We want the biaxial strain in the (0001) plane at which the Fermi velocity of Ag (hcp) reaches 13.62 ×10⁵ m/s, within 0.03 ×10⁵ m/s, and we find it with PBE calculations in SIESTA 5.4.2. The runs are limited to -3.6, -2.4, -1.2 and 0 %, and nothing in between.

We start at -1.2 % and get 13.78 ×10⁵ m/s. That lands above the target. To see which way to go, we run a second time at 0 % and get 13.61 ×10⁵ m/s. That falls inside the tolerance around the target, and we are done after two runs.